Adjusting biaxial strain in the (0001) plane to bring WMoB4 (P-3m1) to a target density

Aim of these runs: find the biaxial strain in the (0001) plane at which the density of WMoB4 (P-3m1) comes to 9.331 g/cm³ within 0.020 g/cm³. Method: MACE-MPA-0, program: MACE 0.3.16. I can only run the calculations at -1.2, 0, +1.2 and +2.4 %.

First run at 0 %: 9.617 g/cm³.

The value so far is too high. Since stretching a crystal usually lowers its density, I moved to +1.2 %, which gives 9.468 g/cm³.

Drawing a straight line through the last two results, I expect the target near +2.3 %. I run the closest setting, +2.4 %, and get 9.319 g/cm³.

Done: +2.4 % gives 9.319 g/cm³, close enough to 9.331 g/cm³. Total: three runs.